At which share of Sc replaced by Al does the Debye temperature of ScN (rock salt) come to 913.80 K, within 20.00 K? We answer this with PBEsol calculations in VASP 6.6.1. Calculations are available only at 0, 50, 75 and 100 %.

At 75 %, the first calculation yields 1079.11 K. This is above the target, and a single run does not show which way to move, so a second run is made at 0 %. It gives 905.65 K. The result meets the target of 913.80 K within the tolerance, ending the search after two runs. Interpolation between the runs places the exact value of 913.80 K at about 3.5 %.